**Finding the biaxial strain in the (0001) plane that gives GaSe (P6_3/mmc) a chosen minimum direct gap**

We seek the biaxial strain in the (0001) plane at which GaSe (P6_3/mmc) has a minimum direct gap of 1.274 eV, to within 0.040 eV. The answer comes from GLLB-SC calculations run in GPAW. Before these calculations, all structures had been relaxed with PBE+D3(BJ). Runs can be carried out at -1, 0, +1 and +2 %, and at no other setting.

The search begins at 0 %, which yields 1.585 eV. The result lies above the target. A single run gives no direction, so the next run is at −1 %. This yields 1.898 eV. Fitting a straight line through the last two runs suggests about +1.0 %. At +1 %, the nearest available setting, the value is 1.279 eV. With this value the target is reached within the tolerance. The search is complete.